The task: find the biaxial strain in the (010) plane at which Si3Ge2SnC2 (Pm) has a volume per atom of 16.41 Å³, to within 0.04 Å³. We compute with r2SCAN in VASP. Only -1.6, -0.8, 0, +0.8 and +1.6 % are available as settings for the runs.

We begin with 0 %. The result is 16.60 Å³. We know that stretching a crystal usually gives it more volume. With the current value too high, this points to -1.6 %, which yields 16.20 Å³.

A straight line through the last two runs reaches the target at about -0.76 %. The nearest available setting, -0.8 %, gives 16.40 Å³. We accept this result, since it falls within the tolerance around the target 16.41 Å³. The search ends after three runs.